At which biaxial strain in the (001) plane does the band gap of GaAs (zinc blende) come to 0.204 eV, within 0.007 eV? Calculations with PBE in Quantum ESPRESSO 7.5 answer this. Runs are possible at -1.5, -0.75, 0 and +1.5 % only.

Starting at -0.75 %, the calculation gives 0.189 eV. Too low so far. Since one run cannot show the direction, the search tries +1.5 % next, which gives 0.000 eV.

That step led away from the target, so the search turns to -1.5 % and obtains 0.223 eV. The settings -1.5 % and -0.75 % are neighbours, and the target of 0.204 eV lies between their results, but neither result falls within the tolerance. The closest is -0.75 %, with 0.189 eV. A straight line between the two results reaches the target at about -1.08 %.